Finding the biaxial strain in its plane that gives In2SeS (single layer) a chosen minimum direct gap

We want to find the biaxial strain in its plane at which In2SeS (single layer) has a minimum direct gap of 1.87 eV, within 0.01 eV. To find it, we use calculations with PBEsol, carried out in VASP. Calculations are available only at the following settings: -1.2, 0, +1.2 and +2.4 %.

The search begins at 0 %, where the result is 1.84 eV.

The value is too low. Since one run cannot tell us in which direction to move, we try a second setting, -1.2 %, and obtain 1.89 eV. The search ends without a matching setting. Between -1.2 % and 0 %, which lie next to each other, the result passes through 1.87 eV, but neither of them comes within the tolerance. Of the two, -1.2 % is closer, with 1.89 eV. Interpolating linearly, the target would be reached at about -0.7 %.